Target defect formation energy in zinc vacancies

The question is which of 10 zinc vacancies has a defect formation energy of 3.350 eV, within 0.200 eV. The defect formation energy is calculated with PBE in the unnamed plane-wave code, one candidate after the other.

Earlier calculations give the outward shift of the neighbours of every candidate. The values are listed below.

\begin{tabular}{lrrr}
\hline
candidate & crystal structure & defect & mean outward shift of neighbours (Å) \\
\hline
MgZnSeS & P3m1 & Zn vacancy (next to 3 S and 1 Se), cell of 47 atoms & 0.013 \\
Zn2Cd3S5 & Cm & Zn vacancy (site 2 of 2), cell of 29 atoms & 0.028 \\
ZnAlInO4 & R3m & Zn vacancy, cell of 48 atoms & 0.137 \\
La2ZnNiSb4 & P-4m2 & Zn vacancy, cell of 31 atoms & -0.237 \\
MgZnO2 & P-4m2 & Zn vacancy, cell of 31 atoms & 0.255 \\
Zn5Cd2O7 & R3m & Zn vacancy (site 2 of 5), cell of 41 atoms & 0.304 \\
ZnPb & CsCl type & Zn vacancy, cell of 31 atoms & -0.012 \\
CaZnPI & R3m & Zn vacancy, cell of 27 atoms & 0.132 \\
Mg2Zn3O5 & R3m & Zn vacancy (site 2 of 3), cell of 29 atoms & 0.243 \\
Zn3Cd2SeS4 & R3m & Zn vacancy (next to 4 S), cell of 39 atoms & 0.073 \\
\hline
\end{tabular}

The search relies on a rule for zinc vacancies. From earlier results, those with a larger outward shift of the neighbours mostly show a higher defect formation energy.

First candidate: the Zn vacancy in Zn2Cd3S5. Result: 4.156 eV. The result is above the target. Next is the Zn vacancy in ZnPb, whose outward shift of the neighbours is smaller, at -0.012 Å. It gives -0.127 eV. The last two results give a linear estimate: an outward shift of the neighbours of about 0.020 Å. Of the candidates left, the Zn vacancy in MgZnSeS is closest, at 0.013 Å. It gives 4.002 eV. No crystal was found. The outward shift of the neighbours of the wanted crystal is expected to lie between -0.012 Å and 0.013 Å, given the results and the rule that guided the search. None of the remaining candidates falls there. The nearest value came from the Zn vacancy in MgZnSeS: 4.002 eV. The search used three runs in total.